## Looking for a crystal with a chosen ionisation energy among films that contain selenium

In this part I wanted to find out which of 11 films that contain selenium has an ionisation energy of 5.623 eV, within 0.050 eV. I calculated the ionisation energy for one candidate at a time with PBEsol in SIESTA. For the geometry of each crystal I used structures relaxed earlier with r2SCAN.

From earlier calculations, I already knew the band gap of each candidate. These values are listed here:

```
candidate         crystal structure    film  band gap (eV)
Cd5SeS4(11-20)                  R3m   8.3 Å            1.8
InAgSe2(110)                  I-42d  10.9 Å            1.1
Cd3TeSe2(110)                Cmc2_1   4.3 Å            2.4
Sn3TeSeS(11-20)                P3m1   8.5 Å            0.8
Cu2GeSe3(100)                  Imm2   4.0 Å            0.8
Lu2Se3(010)                    Immm   5.5 Å            1.9
Pb2SeS(100)                  P4/nmm   4.3 Å            1.6
Cd4Te2SeS(11-20)                R3m   6.6 Å            1.6
Tl3AsSe3(11-20)                 R3m   4.9 Å            1.8
Cd5TeSe2S2(100)               I-4m2   8.6 Å            1.3
MgZn4SeS4(11-20)                R3m   5.8 Å            2.7
```

I chose the next candidate based on earlier results for films that contain selenium, where a larger band gap usually comes with a higher ionisation energy. For Cd5TeSe2S2(100), the first candidate, I got an ionisation energy of 5.485 eV. This was too low, so I chose a crystal with a larger band gap next: Pb2SeS(100), whose band gap is 1.6 eV. It gave 4.685 eV. The result of Pb2SeS(100) went against the trend I had assumed, which means the band gap does not explain everything. I continued with the remaining candidates. To bring the result up, I went to Cd3TeSe2(110), which has a larger band gap (2.4 eV). Its result was 5.859 eV. Since the result was above the target, I moved to a smaller band gap and tried Lu2Se3(010) (1.9 eV), which gave 5.655 eV. This crystal is the one I was looking for, so the search ended there.